This search aims to identify, among 15 crystals that contain aluminium, one whose mean nearest-neighbour distance equals 1.9652 Å within 0.0300 Å. The mean nearest-neighbour distance of each candidate is computed individually with PBEsol in SIESTA 5.4.2. The table below gives the known mean atomic mass of every candidate.

| candidate | structure | mean atomic mass (u) |
|---|---|---|
| AlIn5Sb4N2 | P3m1 | 93.01 |
| Zr2AlC | P6_3/mmc | 55.36 |
| AlIn3P4 | R3m | 61.92 |
| AlNi | WC type | 42.84 |
| Ti2AlCu | P4/mmm | 46.57 |
| AlGa2As2P | Imm2 | 57.87 |
| TiAlN2 | P-4m2 | 25.72 |
| ScAlIn2N4 | I-4m2 | 44.70 |
| TiAl2W | Pmmm | 71.42 |
| Al6C5 | C2/m | 20.18 |
| AlNi | C2/m | 42.84 |
| Al3InSb3N | R3m | 71.88 |
| AlGa7C2O8 | P1 | 37.06 |
| Al4Ni3Pt | R3 | 59.89 |
| LuYAl2O6 | Imm2 | 41.38 |

The choice of the next candidate is guided by earlier results for crystals that contain aluminium, in which a higher mean atomic mass is mostly accompanied by a larger mean nearest-neighbour distance.

Beginning with ScAlIn2N4, the calculation yields a mean nearest-neighbour distance of 2.1472 Å. Because the result lies above the target, the choice falls on a crystal with a lower mean atomic mass, namely AlGa7C2O8 (37.06 u). The calculated value is 1.8770 Å. A straight line through the last two results puts the target at a mean atomic mass of about 39.55 u. Of the remaining candidates, LuYAl2O6 comes closest (41.38 u), and it gives 1.9514 Å. This crystal is therefore the one sought, and the search ends here.